**Finding the pressure that gives NbSe2 (P6_3/mmc) a chosen c-axis Drude plasma energy**

The question now is at which pressure the c-axis Drude plasma energy of NbSe2 (P6_3/mmc) reaches 2.09 eV, to within 0.06 eV. I answer it with PBE+D3(BJ) calculations in VASP. For this question I work with the settings 0, 1, 2 and 3 GPa only, because those are the ones at which a run can be done.

I begin at 0 GPa, which gives 2.65 eV. My first run used a setting at one end of the range, and the value came out too high. That leaves settings on one side only, so I try 1 GPa next, which gives 2.45 eV.

A linear estimate based on the last two runs points to about 2.8 GPa. At 3 GPa, the nearest available setting, the result is 1.89 eV. A straight line through the last two runs reaches the target at about 2.3 GPa. The nearest setting available is 2 GPa, which gives 2.21 eV. The search stops here without success. The results for 2 GPa and 3 GPa enclose 2.09 eV, but both fall outside the tolerance. Of the two, 2 GPa comes closest with 2.21 eV. A linear estimate between them gives about 2.4 GPa.

Here I summarise all of the runs above, keeping the order in which I made them.

| pressure (GPa) | c-axis Drude plasma energy (eV) |
|---|---|
| 0 | 2.65 |
| 1 | 2.45 |
| 3 | 1.89 |
| 2 | 2.21 |